Calculations with rev-vdW-DF2 in VASP were made to find at which biaxial strain in the (0001) plane the volume per atom of HfMoTeSe3 (P3m1) would come to 23.677 Å³, with a tolerance of 0.070 Å³. Only the settings 0, +1, +2 and +3 % were open to calculation.

At +2 %, the first calculation yielded 24.159 Å³. The current result was too high. As stretching a crystal usually gives it more volume, the setting was moved to +1 %, where the value came out at 23.809 Å³. The value had moved the right way but not far enough. The next run was made further along, at 0 %, and gave 23.454 Å³. Neither of the neighbouring settings 0 % and +1 % gave a result within the tolerance, although the target of 23.677 Å³ lay between them. Of the two, +1 % was closer, with 23.809 Å³. By a straight line between the results, the target corresponded to about +0.6 %.